Finding the biaxial strain in the (111) plane at which BaCaTi2O6 (Fm-3m) has the desired in-plane stress

At what biaxial strain in the (111) plane does the in-plane stress of BaCaTi2O6 (Fm-3m) reach 4.4 GPa, within 0.5 GPa? This is determined by calculations with r2SCAN in the unnamed code. Runs may be made at -1.5, -0.75, +0.75 and +1.5 %. No other settings are possible.

Starting at +0.75 %, the result is 2.9 GPa. The value obtained is too low. Physically, more stretching needs more tensile stress. The search accordingly proceeds to +1.5 %, with a result of 5.6 GPa. Result: no setting found. The target (4.4 GPa) lies between the values from +0.75 % and +1.5 %, two neighbouring settings, and both miss the tolerance. The closest value is 5.6 GPa, from +1.5 %. A linear estimate between them gives about +1.17 %.